# Finding the share of Se replaced by S at which ZrHf2Se6 (single layer) reaches a target band gap

Exercise: at which share of Se replaced by S does the band gap of ZrHf2Se6 (single layer) reach 1.409 eV, within 0.040 eV? Calculations with HSE06@PBE in GPAW answer this. The geometries come from an earlier relaxation with another method, PBEsol. The available settings are limited to 0, 33.3, 66.7, 83.3 and 100 %.

We begin at 66.7 % and obtain 1.629 eV. Too high. A single run does not tell the direction, so we try 100 % as well and get 2.078 eV.

That went the wrong way, so the next setting is 0 %, across from the earlier runs. It yields 1.224 eV. A straight line through the last two runs reaches the target at about 22 %. The nearest available setting is 33.3 %, which gives 1.400 eV. This matches 1.409 eV within the tolerance, which ends the search.